Ga3InN4 (P3m1): matching a target band gap by varying the share of In replaced by Al

The task was to set the share of In replaced by Al so that Ga3InN4 (P3m1) had a band gap of 0.745 eV, within 0.080 eV. Calculations with PBEsol in ABINIT answered it. Runs were possible only at 0, 33.3, 66.7 and 100 %.

At 33.3 %, the first run gave 1.482 eV. The value lay above the target. One run could not tell us which way to move. At 66.7 %, we got 1.988 eV.

The direction was wrong. We tried 0 % instead, on the opposite side. The value was 0.727 eV. That met the tolerance. The search was over after three runs. The runs, interpolated, put exactly 0.745 eV at about 0.8 %.